**Thickness of a film with (11-20) faces as a handle on the mean nearest-neighbour distance of SbAs (R3m)**

We look for the thickness of a film with (11-20) faces at which SbAs (R3m) has a mean nearest-neighbour distance of 2.684 Å, within 0.003 Å, using MACE-MPA-0 in MACE. The set of possible settings is limited to 6.1, 10.1, 14.2 and 18.3 Å.

The search begins with a run at 14.2 Å, which gives 2.672 Å.

The value is below the target. Since one run gives no direction, we try 18.3 Å next, which gives 2.682 Å.

This meets the target of 2.684 Å within the tolerance, so no further runs are needed. In total the search took two runs.